The question is at which strain along [010] under uniaxial stress the volume per atom of ZnCd4SeS4 (Cm) reaches 25.37 Å³, within 0.02 Å³. Calculations with SevenNet-l3i5 in SevenNet 0.13.0 answer it. Only the settings -2.4, -1.2, 0, +1.2 and +2.4 % are available for runs.

The first setting is 0 %. It yields 25.55 Å³. The last result was too high. It follows from physics that stretching a crystal usually gives it more volume. The search accordingly proceeds to -1.2 %. The run gives 25.44 Å³. A straight line through the last two runs reaches the target at about -2.0 %. The nearest available setting is -2.4 %. It gives 25.33 Å³. Between -2.4 % and -1.2 % there is no further setting. Their results enclose the target of 25.37 Å³. Each result is outside the tolerance. The nearest is -2.4 %. It gives 25.33 Å³. The target would be reached at about -2.0 % on a straight line.